# A crystal with the wanted formation energy, picked from crystals of space group R-3m

Goal: find which of 10 crystals of space group R-3m has a formation energy of -0.40 eV/atom, within 0.09 eV/atom. We calculate the formation energy one candidate at a time with PBEsol in SIESTA. For a start, here is the volume per atom of each candidate from earlier calculations.

```
candidate   volume per atom (Å³)
Ge4SnSe3S2                  22.0
Ag2HCl                      14.7
Li4GaIn2As                  17.4
ZrTiN2                      10.6
HfTiN2                      10.5
SnP3                        20.3
MgSiN2                       8.5
Bi2Te3                      32.8
InAg                        20.1
Zr4HfO10                    10.9
```

The choice is guided by earlier results for crystals of space group R-3m, where a larger volume per atom mostly came with a higher formation energy.

1. Run 1 is InAg, and the formation energy comes out as 0.03 eV/atom.
2. Since the value exceeds the target, the next candidate is Li4GaIn2As, whose volume per atom is smaller at 17.4 Å³. Its result is -0.34 eV/atom.

That matches -0.40 eV/atom within the tolerance, so this is our crystal.